The thickness of a film with (100) faces at which the band gap of ZrO2 (P4_2/nmc) reaches 3.35 eV, within 0.04 eV, is sought here by calculations with LDA in VASP 6.6.1. The crystal structures had previously been relaxed with PBE. The settings considered here are restricted to 5.4, 9.1, 12.7 and 16.3 Å.

Starting at 5.4 Å, the calculation gives 2.59 eV.
The first calculation used the setting at one end of the range and gave a value below the target. The search was accordingly restricted to the remaining side, where 9.1 Å yielded 2.81 eV.
Although the value moved toward the target, it did not reach it, and the search is continued at 16.3 Å, which gives 3.34 eV.
The target is thus reached within the tolerance, and the search was completed after three runs.